Goal: find, among 14 crystals of space group P3m1, a crystal whose density of states near the Fermi level is 0.524 states/eV per atom within 0.020 states/eV per atom. Calculations use LDA in Elk, one candidate at a time. The geometries used here come from an earlier relaxation with rev-vdW-DF2.

Candidates and their known mean atomic mass:

| candidate | mean atomic mass (u) |
|---|---|
| PtTeSe | 133.9 |
| PtMoTe3Se | 125.5 |
| TiWSe2S2 | 75.6 |
| ScInGe2Te5 | 104.8 |
| VMoTe3Se | 101.4 |
| ZrPbAsN | 96.8 |
| Ti2SeS3 | 45.1 |
| GeSn4C3 | 72.9 |
| VPtSnSe6 | 93.2 |
| MoSnS4 | 57.1 |
| NbWSe2S2 | 83.1 |
| MoSnTe4 | 120.8 |
| TaMoTeSe3 | 106.9 |
| GaGe2SbTe5 | 108.3 |

Guiding the choice: in earlier results for crystals of space group P3m1, those with a higher mean atomic mass mostly had a higher density of states near the Fermi level.

First candidate: GaGe2SbTe5, with a density of states near the Fermi level of 0.302 states/eV per atom. Too low. Next is PtMoTe3Se, which has a higher mean atomic mass (125.5 u), giving 0.532 states/eV per atom. That matches the target within tolerance, and the search ends with this crystal.